# Finding the right pressure for the Fermi velocity of SiPbC2 (Pmm2)

To find the pressure at which SiPbC2 (Pmm2) has a Fermi velocity of 8.289 ×10⁵ m/s (within 0.004 ×10⁵ m/s), I did a series of revTPSS runs with VASP. The structures had already been relaxed with rev-vdW-DF2 before any of these calculations. We can run at 0, 0.5, 1, 1.5 and 2 GPa, but not at anything in between or beyond those.

At 0 GPa, the starting point, the result was 8.208 ×10⁵ m/s. The first run used a setting at one end of the range, and its result was too low. That leaves only the settings on one side, so I tried 0.5 GPa next, which gave 8.250 ×10⁵ m/s. A straight line through the last two runs reaches the target at about 0.96 GPa. The nearest available setting is 1 GPa, which gave 8.279 ×10⁵ m/s. That step went the right way but not far enough, so I went further, to 2 GPa, which gave 8.311 ×10⁵ m/s. Going by a straight line through the two most recent runs, the target should lie near 1.31 GPa. I used the nearest available setting, 1.5 GPa, which gave 8.297 ×10⁵ m/s. None of the available settings gets within the tolerance. The target of 8.289 ×10⁵ m/s sits between the results for 1 GPa and 1.5 GPa, adjacent settings, and the better of them is 1.5 GPa with 8.297 ×10⁵ m/s. A linear interpolation suggests the target would be reached at about 1.28 GPa.